**Which of the rubidium vacancies has the required defect formation energy?**

We are given 8 rubidium vacancies and wish to find one whose defect formation energy lies within 0.20 eV of 3.88 eV. The defect formation energy is computed for a single candidate at a time, with SevenNet-0 in SevenNet 0.13.0.

The following table lists the outward shift of the neighbours of the candidates, as found in earlier calculations.

| candidate | crystal structure | defect | mean outward shift of neighbours (Å) |
|---|---|---|---|
| Rb3Bi | P6_3/mmc | Rb vacancy (11-fold site), cell of 23 atoms | -0.1 |
| Rb4TeS | R-3m | Rb vacancy (4-fold site), cell of 23 atoms | 0.1 |
| RbMgF3 | cubic perovskite | Rb vacancy, cell of 39 atoms | 0.0 |
| CsRbI2 | R-3m | Rb vacancy, cell of 27 atoms | 0.3 |
| Rb2SnF6 | P-3 | Rb vacancy, cell of 26 atoms | 0.1 |
| RbClO3 | R3m | Rb vacancy, cell of 34 atoms | 0.2 |
| Rb6AsP | P-6m2 | Rb vacancy (next to 1 As, 3 P and 7 Rb), cell of 23 atoms | -0.1 |
| RbLaS2 | R-3m | Rb vacancy, −2% biaxial strain in the (0001) plane, cell of 27 atoms | 0.0 |

Among rubidium vacancies, a larger outward shift of the neighbours has mostly gone with a higher defect formation energy in earlier results, and this guides which candidate to try. The first candidate is the Rb vacancy in RbLaS2, whose defect formation energy comes out at 2.19 eV. To bring the value up, we move to the Rb vacancy in Rb4TeS, whose outward shift of the neighbours of 0.1 Å is larger. Its result is 1.88 eV. The result for the Rb vacancy in Rb4TeS moved away from the target, against the rule of thumb, so the outward shift of the neighbours is not all that counts. The search goes on. Since the value is too low, we choose the Rb vacancy in RbClO3, with a larger outward shift of the neighbours of 0.2 Å, and obtain 3.82 eV. With this result we have found the crystal sought, and the search ends.